The question here is which strain along [0001] under uniaxial stress brings the volume per atom of Hf2Ti3N5 (R-3m) to 10.349 Å³, within 0.007 Å³. We answer it with PBEsol calculations in SIESTA. The choice is limited to the settings that can actually be calculated, namely -1, 0, +1 and +2 %.

A first calculation at 0 % yields 10.259 Å³.

Physics gives a clear hint here, since stretching a crystal usually gives it more volume. As the value so far is too low, the next step is +2 %, which yields 10.352 Å³.

That is within the tolerance, so the search ends here after two runs.

Between the runs, an interpolation puts the exact value of 10.349 Å³ at about +1.94 %.